Finding the thickness of a film with (001) faces that gives NbC (rock salt) a chosen work function

Calculations with optB88-vdW in CP2K are used to find out at which thickness of a film with (001) faces the work function of NbC (rock salt) equals 3.985 eV, within 0.020 eV. The atomic positions and cell shapes come from an earlier relaxation with r2SCAN. Only the following settings are available for runs: 4.4, 6.7, 8.9 and 11.1 Å.

The run at 8.9 Å comes first and gives 4.051 eV. We are above the target and do not yet know in which direction the value falls, so a second run is made at 11.1 Å. It yields 4.152 eV. We moved away from the target, so the next run is at 6.7 Å, on the opposite side. It gives 3.991 eV. The value falls within the tolerance, so no further runs are needed. In all, the search took three runs.

The following table gathers each run mentioned above, arranged in the order in which it was made.

| thickness (Å) | work function (eV) |
|---|---|
| 8.9 | 4.051 |
| 11.1 | 4.152 |
| 6.7 | 3.991 |